The aim here is a minimum direct gap of 1.30 eV for InCuO2 (R-3m), to within 0.01 eV, by adjusting the strain along [0001] under uniaxial stress. Each trial is a calculation with r2SCAN in VASP. It helps to keep in mind that the calculations cover just -3, -2, -1 and 0 %, and nothing beyond these settings.

At 0 %, the starting point, the result is 1.15 eV. The first run already used a setting at one end of the available range, and its result came out too low. That leaves only settings on one side to try, so the next run uses −2 %. It gives 1.25 eV. Drawing a straight line through the two most recent results points to about −3.0 %. We take the closest setting, −3 %, and get 1.30 eV. The target of 1.30 eV has now been reached closely enough, and the search finishes after three runs.